The question for Li4BrCl3 (R-3m) is this: at which pressure does its band gap come to 6.06 eV, within 0.02 eV? Calculations with r2SCAN+rVV10 in VASP 6.6.1 will tell us. Before these calculations were made, the crystal structures had been relaxed with a different method, PBE. In answering this, we are restricted to the settings at which a run can be made, namely 0, 2, 4 and 8 GPa.

Our first run is made at 0 GPa and returns 5.80 eV. The first run was made at one end of the range of settings, and its value came out too low. Only settings on one side of it are left to try, so we turn next to 2 GPa, which gives 6.05 eV. The result therefore lies close enough to the target of 6.06 eV, and we stop after two runs.